**Search over pressure for a chosen change in volume per atom of Te3O4 (Pmmm)**

The task is to find the pressure at which the change in volume per atom of Te3O4 (Pmmm) reaches −4.15 %, within 0.40 %. Calculations with PBE+D3(BJ) in VASP answer this. Calculations are available only at 2, 4, 6 and 8 GPa.

The starting point is 4 GPa. There the value is −7.51 %. The result is too low. A single run cannot show the direction. The next run is at 6 GPa, and it gives −10.14 %. A linear estimate gives about 1.4 GPa. The run is made at 2 GPa, as close as the settings allow. The result is −4.25 %. This meets the target. At 2 GPa the value is −4.25 %. The search took three runs.